Here we search for one setting. What biaxial strain in the (0001) plane brings the maximum zone-centre phonon frequency without LO shift of MoTe2 (P6_3/mmc) to 289.38 cm⁻¹? We accept any result within 0.50 cm⁻¹. The runs use CP2K 2026.2 with LDA. Keep in mind that we cannot pick any setting we like. Runs exist for -3, -1.5, 0, +1.5 and +3 % and nothing else.

The first run is at −3 %. It gives 296.35 cm⁻¹.

The first run sat at the edge of the available settings. Its result was too high, so every remaining candidate lies on one side. We try 0 % and get 292.56 cm⁻¹.

Fit a straight line to the last two points. The target falls at roughly +2.5 %. So we run at +3 %, the nearest setting. We get 285.91 cm⁻¹.

A linear estimate gives about +1.4 %. We pick +1.5 %, the closest available setting. The run gives 289.59 cm⁻¹.

This is within the tolerance, and the search ends. In total we made four runs.